# Which of the crystals of space group P4/mmm has the shear modulus we want

I used SevenNet-l3i5 in SevenNet 0.13.0 to find which of 16 crystals of space group P4/mmm reaches a shear modulus of 32 GPa. The tolerance was 6 GPa, and each run covered one candidate.

Each candidate's volume per atom is known from earlier calculations, as follows:

| candidate | volume per atom (Å³) |
|---|---|
| CaSn2Pb | 28.50 |
| BaCaHf2O6 | 14.32 |
| TaNb4Mo5 | 17.04 |
| Hf2CN | 12.09 |
| Sr2AlBiO6 | 13.47 |
| GeSnS2 | 22.70 |
| LaAl2BiO6 | 11.01 |
| ZrHfN2 | 11.96 |
| LaTi2BiO6 | 12.40 |
| CaHf2SnO6 | 14.01 |
| CsPbBrCl2 | 39.61 |
| VPbSeO2 | 16.18 |
| CaTaNO2 | 13.08 |
| NbGaPb2O6 | 13.18 |
| TaVC2 | 10.39 |
| ZnAlW2 | 15.19 |

For crystals of space group P4/mmm, earlier results link the two properties in opposite directions. Those with a larger volume per atom mostly have a lower shear modulus. I picked candidates on that basis.

The first candidate is CaTaNO2. Its shear modulus comes out as 109 GPa. The result is above the target. I moved to a crystal with a larger volume per atom, CaSn2Pb with 28.50 Å³. It comes out at 8 GPa. A straight line through the last two results puts the target at a volume per atom of about 24.84 Å³. GeSnS2 comes nearest among those left, at 22.70 Å³. It gives 28 GPa. That settles it, after three runs in total.